Among 8 films that contain gallium, a crystal is sought whose electron affinity equals 3.90 eV, within 0.04 eV. Each candidate is calculated in turn with r2SCAN in GPAW 26.7.0. Values of the band gap, taken from earlier calculations, are shown for every candidate in the table.

| candidate | crystal structure | film | band gap (eV) |
|---|---|---|---|
| AlGa2As3(010) | Imm2 | 6.0 Å | 0.60 |
| Ga2AsP(11-20) | R3m | 6.0 Å | 0.62 |
| Ga3AlAs4(11-20) | P3m1 | 8.0 Å | 1.78 |
| Ga3As2P(010) | Imm2 | 17.8 Å | 1.25 |
| Al4GaSb5(100) | Imm2 | 8.7 Å | 1.02 |
| GaAlAs2(010) | Cm | 10.0 Å | 1.75 |
| AlGa4As5(11-20) | R3m | 6.0 Å | 0.57 |
| GaInTe2(11-20) | R-3m | 4.3 Å | 0.80 |

Among films that contain gallium, a larger band gap has mostly gone with a smaller electron affinity in earlier results. The choice of candidate follows this. Calculation begins with Ga2AsP(11-20), which gives 4.85 eV. This is too high, so a crystal with a larger band gap comes next: GaAlAs2(010), whose band gap is 1.75 eV. It gives 3.81 eV. Since the result falls short of the target, the next candidate is Ga3As2P(010), with a smaller band gap of 1.25 eV. Its result is 4.02 eV. The search ended without a match. Based on the results gathered and the rule that guided the search, the wanted crystal was expected to have a band gap between 1.25 eV and 1.75 eV, yet none of the untried candidates fell within that range. The closest result was that of GaAlAs2(010), at 3.81 eV.